Using biaxial strain in its plane to steer Ga5InTe6 (single layer) toward a chosen ionisation energy

We look for the biaxial strain in its plane that brings the ionisation energy of Ga5InTe6 (single layer) to 5.836 eV, within 0.020 eV, calculating each setting with PBE0@PBE in GPAW. All structures used here come from a prior relaxation with r2SCAN. The settings available for the runs are -2.4, -1.2, 0, +1.2 and +2.4 %, and no others.

The search opens with a run at 0 %, which gives 5.704 eV.
Since the value is too low and one run cannot tell the direction, we also run at -1.2 %. The result is 5.618 eV.
From the last two runs, a linear estimate points to +1.8 %. Rounding to the nearest available setting, we run at +2.4 % and obtain 5.891 eV.
A straight line through the last two runs reaches the target at about +1.7 %. The nearest available setting is +1.2 %, which gives 5.792 eV.
Neither +1.2 % nor +2.4 % gives a result within the tolerance, although the target of 5.836 eV lies between them and they are neighbours. The better of the two is +1.2 % with 5.792 eV. A straight line through both results crosses the target near +1.7 %.

The table below lists all runs described above, in the order in which they were made.

```
strain (%),ionisation energy (eV)
0,5.704
-1.2,5.618
2.4,5.891
1.2,5.792
```